Calculations with PET-OMAD-S, run in UPET 0.3.1, are used to find the pressure at which ZnCu (CsCl type) has a lattice parameter a of 2.890 Å to within 0.003 Å. Only the following settings can be calculated: 0, 2.5, 5 and 10 GPa.

The search starts at 0 GPa, which gives 2.909 Å. So far the value is too high. It is known that pressure usually shortens the lattice parameters. Accordingly, 5 GPa is tried next and gives 2.873 Å.

By a linear estimate the target lies at about 2.6 GPa. The nearest setting is 2.5 GPa, and it returns 2.890 Å. This is within the tolerance, so the search ends.